Selection of a crystal with a required effective electron mass from crystals that contain gallium

Which of 10 crystals that contain gallium has an effective electron mass of 0.42 mₑ, to within 0.03 mₑ? Candidates are calculated one after another with PBE in VASP. The following table lists the band gap of the candidates, taken from previous calculations.

| candidate | structure | band gap (eV) |
|---|---|---|
| GaN | P6_3/mmc | 1.151 |
| ScAl2GaS6 | R3 | 1.702 |
| GaIn5P6 | P3m1 | 0.358 |
| La2AlGaSe6 | R3 | 1.947 |
| YGa2InO6 | P-3m1 | 1.726 |
| AlGa5N6 | R3 | 2.087 |
| Ga5As3P2 | I-4m2 | 0.655 |
| K3GaSe3 | P2_1/c | 2.059 |
| AlGa3In2P6 | Pm | 1.053 |
| Ga2InN3 | P6_3mc | 0.453 |

Previous results for crystals that contain gallium suggest that the effective electron mass is mostly larger when the band gap is larger, and the candidates are chosen accordingly. The search begins with GaIn5P6, for which the calculated effective electron mass is 0.05 mₑ. With the value too low, GaN is chosen next for its larger band gap of 1.151 eV. The calculation returns 0.15 mₑ. This lies below the target. With its larger band gap of 1.947 eV, La2AlGaSe6 is calculated next and gives 1.01 mₑ. Linear estimation from the two latest results points to a band gap near 1.401 eV. The remaining candidate closest to this is ScAl2GaS6 (1.702 eV), for which the result is 0.85 mₑ. The search ends here without a match. Judging by the results obtained so far and by the rule that guided the search, the crystal sought should have a band gap between 1.151 eV and 1.702 eV, yet none of the candidates not yet computed falls within that interval. The closest value found was that of GaN, at 0.15 mₑ.